# Searching crystals of three elements for a wanted density

Which of 11 crystals of three elements has a density of 9.393 g/cm³, within 0.300 g/cm³? To answer this, we run PET-OMat-S calculations in UPET, one candidate at a time.

The table below lists the known mean atomic mass of each candidate.

<table>
<tr><th>candidate</th><th>structure</th><th>mean atomic mass (u)</th></tr>
<tr><td>DyFeCo4</td><td>P-6m2</td><td>75.7</td></tr>
<tr><td>Mn4GeS8</td><td>F-43m</td><td>42.2</td></tr>
<tr><td>CdPb2Cl6</td><td>P-31m</td><td>82.2</td></tr>
<tr><td>Hf6Ga2Fe</td><td>P-62m</td><td>140.7</td></tr>
<tr><td>MnWO4</td><td>P2/c</td><td>50.5</td></tr>
<tr><td>Li2Al3Ga</td><td>Pmmm</td><td>27.4</td></tr>
<tr><td>Ti2N2O</td><td>Cmc2_1</td><td>27.9</td></tr>
<tr><td>Zn6AgAu</td><td>R-3m</td><td>87.1</td></tr>
<tr><td>Ni7CuC2</td><td>P4/mmm</td><td>49.8</td></tr>
<tr><td>NbFeBi</td><td>half-Heusler</td><td>119.2</td></tr>
<tr><td>CrNi6Mo</td><td>Pmm2</td><td>62.5</td></tr>
</table>

Among crystals of three elements, a higher mean atomic mass mostly goes with a higher density, according to earlier results. This guides which candidate I pick next. We begin the search with Ti2N2O. Its density comes out as 2.804 g/cm³. The value falls short of the target. We therefore try Zn6AgAu, which has a higher mean atomic mass of 87.1 u, and obtain 9.269 g/cm³. This matches 9.393 g/cm³ within the tolerance, so the search ends here after two runs.